## A target formation energy among crystals that contain cadmium

Here 14 crystals that contain cadmium are searched for a formation energy of −1.6461 eV/atom, within 0.0700 eV/atom, with one candidate at a time calculated by MACE-MPA-0 in MACE.

The table below lists the mean atomic mass, already known, for each candidate.

```json
[
  {"candidate": "CdCo6Ge6 (P6/mmm)", "mean atomic mass (u)": 69},
  {"candidate": "Cd6TeSeS4 (C222)", "mean atomic mass (u)": 84},
  {"candidate": "CdAu2GeTe4 (Amm2)", "mean atomic mass (u)": 136},
  {"candidate": "CdSiAsP (I2_12_12_1)", "mean atomic mass (u)": 62},
  {"candidate": "Ca3MgCdO5 (Imm2)", "mean atomic mass (u)": 34},
  {"candidate": "ZnCdGeSnO6 (R3)", "mean atomic mass (u)": 47},
  {"candidate": "Be2CdHgS4 (P3m1)", "mean atomic mass (u)": 57},
  {"candidate": "Mg2Zn3CdTe6 (P3m1)", "mean atomic mass (u)": 94},
  {"candidate": "CdO (wurtzite)", "mean atomic mass (u)": 64},
  {"candidate": "MgZn2Cd2Se5 (C2/m)", "mean atomic mass (u)": 77},
  {"candidate": "YCd4SbS4 (P4/mmm)", "mean atomic mass (u)": 79},
  {"candidate": "Cd2Sb2O7 (Fd-3m)", "mean atomic mass (u)": 53},
  {"candidate": "ZnCd7S8 (Cm)", "mean atomic mass (u)": 69},
  {"candidate": "Sr2CdOsO6 (Fm-3m)", "mean atomic mass (u)": 57}
]
```

Since earlier results for crystals that contain cadmium show a higher mean atomic mass mostly going with a higher formation energy, the candidates are chosen accordingly.

The first candidate is ZnCd7S8, and its formation energy comes out as −0.6602 eV/atom. Next, because the value is too high, comes Ca3MgCdO5, whose mean atomic mass of 34 u is lower. Its result is −2.6104 eV/atom. On a straight line through the two latest results, the target lies near a mean atomic mass of 51 u. Among the remaining candidates, Cd2Sb2O7 (53 u) is closest and yields −1.5131 eV/atom. Taking a straight line through the last two results, a mean atomic mass of about 51 u should meet the target. This makes ZnCdGeSnO6, at 47 u, the next choice, and it gives −1.6138 eV/atom. Since this is within the tolerance of the target value, this crystal is the one that was looked for, found after four runs.